For Zr4ZnGeC2 (P-6m2), the strain along [11-20] under uniaxial stress is varied until the transverse strain equals 0.683 % within 0.090 %. Each run is a SevenNet-0 calculation in SevenNet. Calculations can be carried out for -2.4, -1.2, +1.2 and +2.4 % only, and at no other setting.

Run 1 at +1.2 %: -0.430 %. Value so far: too low. Known behaviour: a crystal that is stretched in one direction usually shrinks across it. Next setting: -1.2 %, result 0.428 %. The last two runs, joined by a straight line, give an estimate of about -1.9 %. The next run is at -2.4 %, the nearest setting available, and gives 0.873 %. The results for the adjacent settings -2.4 % and -1.2 % enclose 0.683 %, yet each lies outside the tolerance. The closest result belongs to -2.4 % and amounts to 0.873 %. Joining the two results by a straight line gives an estimate of about -1.9 % for the target.

The table below lists every run described above, in order of execution.

```
strain (%)  transverse strain (%)
1.2                        -0.430
-1.2                        0.428
-2.4                        0.873
```